**Which strain along [010] under uniaxial stress brings Mg3Zn5Se4S4 (Pm) to the set minimum direct gap**

The question is at which strain along [010] under uniaxial stress the minimum direct gap of Mg3Zn5Se4S4 (Pm) comes to 2.882 eV, within 0.004 eV. It is settled by HSE06@PBE calculations run in GPAW 26.7.0. Relaxation was done separately, with PBEsol, ahead of these calculations. Calculations are available at -1.5, -0.75, 0, +0.75 and +1.5 % and at no other settings.

Run one is at 0 % and gives 2.930 eV. Too high, with no direction known from one run. Second run at -1.5 %: 2.879 eV. The search ends with this run, as the result lies within the tolerance.